Screening films that contain tin for a target surface energy

Among 11 films that contain tin, we look for a surface energy of 0.832 J/m². Anything within 0.030 J/m² will do. The surface energy comes from PBE calculations in GPAW, done for one candidate after another. The table below lists the mean nearest-neighbour distance for each candidate. These values come from earlier calculations.

```
candidate          crystal structure    film  mean nearest-neighbour distance (Å)
Ge2SnTe2Se(11-20)               P3m1   8.5 Å                                 2.74
Ga2Ni3Sn2(001)                  C2/m  14.7 Å                                 2.46
Ge4SnC(11-20)                   P3m1   5.9 Å                                 2.27
Cu2AgSn(100)                  P2_1/m  10.0 Å                                 2.65
SnGeSiC(11-20)                   R3m   3.8 Å                                 2.02
Cd2SnF6(100)                  I4/mmm   4.0 Å                                 2.22
SiSnC2(11-20)                    R3m   8.4 Å                                 1.93
ZnSnO3(100)                     C2/m  12.6 Å                                 1.98
SnPb2TeS2(11-20)                P3m1   8.7 Å                                 2.76
CuSn(10-10)                NiAs type  14.6 Å                                 2.61
CsKSnCl6(110)                  F-43m  11.1 Å                                 2.70
```

For films that contain tin, past results show a trend. When the mean nearest-neighbour distance is larger, the surface energy is mostly lower. We let this guide the search.

We start with CuSn(10-10). The result is 0.742 J/m². Since the value is too low, a crystal with a smaller mean nearest-neighbour distance is chosen next. This is Ga2Ni3Sn2(001), with 2.46 Å, and it gives 0.812 J/m². This crystal meets the target, 0.832 J/m², and we stop after two runs.